The task is to find, among 11 crystals that contain boron, a crystal with an effective hole mass of 0.94 mₑ within 0.03 mₑ. We calculate one candidate after another with rev-vdW-DF2, using VASP 6.6.1.

The table below lists the band gap for each candidate, taken from earlier calculations.

| candidate | structure | band gap (eV) |
|---|---|---|
| BN | Fmm2 | 3.35 |
| AlB5P2N4 | P3m1 | 0.71 |
| Al2B3PN4 | Cm | 0.36 |
| Y2GaBN4 | Pmm2 | 0.37 |
| AlB7As8 | Pmm2 | 0.36 |
| AlGaB2N4 | P-6m2 | 1.31 |
| InBAsN | Amm2 | 0.76 |
| AlB3P2N2 | P-6m2 | 0.67 |
| GaInBN3 | Cmcm | 0.71 |
| AlB3PN3 | Imm2 | 1.17 |
| AlGaBN3 | Cmcm | 2.35 |

Among crystals that contain boron, a larger band gap mostly goes with a larger effective hole mass, according to earlier results. This guides which candidate I pick next.

The search opens with AlGaB2N4, which gives 0.54 mₑ. With the result below the target, we turn to a larger band gap. The candidate AlGaBN3 has a band gap of 2.35 eV and gives 0.94 mₑ. That is close enough to 0.94 mₑ, and the search ends with this crystal.